# Finding the biaxial strain in the (0001) plane at which MgZnSe2 (P3m1) reaches a wanted band gap

The task is to find the biaxial strain in the (0001) plane that brings the band gap of MgZnSe2 (P3m1) to 1.988 eV within 0.009 eV. I use MS2 in GPAW for each run. I did not relax the structures again, as this had been done beforehand with PBEsol. I can only carry out calculations at -1.6, -0.8, 0, +0.8 and +1.6 % and at no other setting.

The first run, at 0 %, gives 2.113 eV. Since the result is too high and a single run shows no direction, I add a run at -1.6 %. It yields 2.168 eV. Wrong direction. I switch to the other side, at +0.8 %, and find 2.075 eV. Still not far enough. I move on to +1.6 % and obtain 1.989 eV. That is close enough to the target of 1.988 eV, and I stop.

The following table gathers the runs in sequence, from the first to the last.

```
strain (%)  band gap (eV)
0                   2.113
-1.6                2.168
0.8                 2.075
1.6                 1.989
```